### Matching a chosen ionisation energy among films that contain sulfur: a worked exercise

The task is to find, among 12 films that contain sulfur, a crystal with an ionisation energy of 6.072 eV, within 0.080 eV. The ionisation energy is computed for one candidate after another, using PBE in Quantum ESPRESSO 7.5.

For each candidate, the band gap is known from earlier work. We list them here.

| candidate | crystal structure | film | band gap (eV) |
|---|---|---|---|
| Pb6SeS5(10-10) | P-3m1 | 3.7 Å | 0.95 |
| Mg2SeS(11-20) | R3m | 8.3 Å | 2.90 |
| CdHgSeS(11-20) | R3m | 8.6 Å | 1.01 |
| KMnS2(001) | C2/c | 4.9 Å | 0.95 |
| CdZnS2(11-20) | P3m1 | 6.0 Å | 2.20 |
| Y4CdAs4S(11-20) | R3m | 9.0 Å | 1.14 |
| Pb5TeS4(010) | C2/m | 4.3 Å | 1.60 |
| CdHg4S5(100) | I-4m2 | 4.2 Å | 1.30 |
| Cs2S3(100) | Cmc2_1 | 11.7 Å | 1.45 |
| SiS2(110) | I-42d | 8.0 Å | 2.37 |
| Cd3Se2S(110) | – | 13 Å, S at the surface | 1.05 |
| SnPbTeS(010) | Cm | 4.4 Å | 1.28 |

We can use a trend found in earlier results for films that contain sulfur. In these crystals, the ionisation energy is mostly higher where the band gap is larger. That guides our choice. The first candidate is SnPbTeS(010). Its ionisation energy comes out as 4.700 eV. This is too low. So we choose a crystal with a larger band gap: CdZnS2(11-20), with 2.20 eV. It gives 6.116 eV. The tolerance is met. We have found the crystal after two runs.